This section determines the biaxial strain in the (001) plane at which La2TiO5 (Pnma) has an in-plane stress of -1.53 GPa, within 0.30 GPa, using PET-MAD-S 1.6 in UPET. For this search, the permitted settings are -2, -1, +1 and +2 % and no others.

The search begins at -2 %, which gives -2.62 GPa. It is known that more stretching needs more tensile stress. As the current value is too low, the next setting is -1 %, and it gives -1.40 GPa. The target of -1.53 GPa is met within the tolerance, and no further runs are needed.